Screening crystals that contain magnesium for a specified shear modulus

Among 13 crystals that contain magnesium, a shear modulus of 34.8 GPa, within 1.0 GPa, is sought. Each candidate is calculated in turn with SevenNet-0 in SevenNet. Earlier calculations give the formation energy for each candidate, as follows.

```
candidate     structure  formation energy (eV/atom)
MgBi2O6         P-42_1m                      -1.195
Mg2Cu3O5            R3m                      -1.321
MgZn4O5              Cm                      -1.704
Mg3CdH6F2          Amm2                      -0.802
MgZnO2             Cmmm                      -2.041
MgIn2Cd2SiO8         Cm                      -1.794
MgZrNi2Sb2          R3m                      -0.592
Li2MgSnSe4           Pc                      -0.954
MgCdSeS            P3m1                      -0.984
Mg3Bi2            P-3m1                      -0.181
MgTiO3              R3c                      -2.975
Mg4GeSnO8          P3m1                      -2.210
Mg3Se2S           I-4m2                      -1.304
```

The choice is guided by earlier results for crystals that contain magnesium: a higher formation energy usually comes with a lower shear modulus.

First candidate: Li2MgSnSe4. Its shear modulus comes out as 10.4 GPa.

The result lies below the target, so Mg4GeSnO8 is tried next, as its formation energy is lower (-2.210 eV/atom). It gives 36.0 GPa.

Following a linear estimate, the target should lie at a formation energy of about -2.151 eV/atom. No remaining crystal is closer to this than MgZnO2, at -2.041 eV/atom. Its result is 34.4 GPa.

The result is within the tolerance. This crystal is the one sought, found after three runs.